The effective hole mass across crystals that contain tellurium and how to locate a target value

Using VASP 6.6.1 with r2SCAN+D4, we calculate the effective hole mass of one candidate at a time until one of the 12 crystals that contain tellurium comes within 0.010 mₑ of 0.211 mₑ. Keep in mind that the structures were not relaxed with the same method: the relaxation was done with PBE+D3(BJ).

Earlier calculations provide the minimum direct gap for all candidates, listed here.

| candidate | structure | minimum direct gap (eV) |
|---|---|---|
| Bi2Te2S | R-3m | 0.3 |
| Al4TeSe2S | R3m | 1.9 |
| Ga5InTe6 | Cm | 1.0 |
| Ga3InTe2Se2 | P3m1 | 0.7 |
| In4TeSeS2 | P3m1 | 0.4 |
| GaInTeSe | P-6m2 | 0.7 |
| Al8Te3Se3S2 | P3m1 | 1.8 |
| Bi3SbTe6 | Cm | 0.3 |
| Sb4Te4SeS | Pm | 0.5 |
| In6TeSe4S | Cm | 0.8 |
| Bi5SbTe5Se4 | Cm | 0.3 |
| BiSbTeSe2 | R3m | 0.6 |

The search is guided by a trend seen in earlier results for crystals that contain tellurium, where a larger minimum direct gap mostly goes with a larger effective hole mass.

1. We begin with Al4TeSe2S, which gives 0.318 mₑ.
2. To bring the result down, we pick a crystal with a smaller minimum direct gap, namely Ga5InTe6 at 1.0 eV. The calculation gives 0.307 mₑ.
3. Too high. We therefore choose Sb4Te4SeS, with a smaller minimum direct gap of 0.5 eV, and obtain 0.112 mₑ.
4. A straight line through the last two results puts the target at a minimum direct gap of about 0.8 eV. Of the candidates left, In6TeSe4S comes nearest, with 0.8 eV, and it gives 0.216 mₑ.

So this crystal fits the target within the tolerance, and we stop here.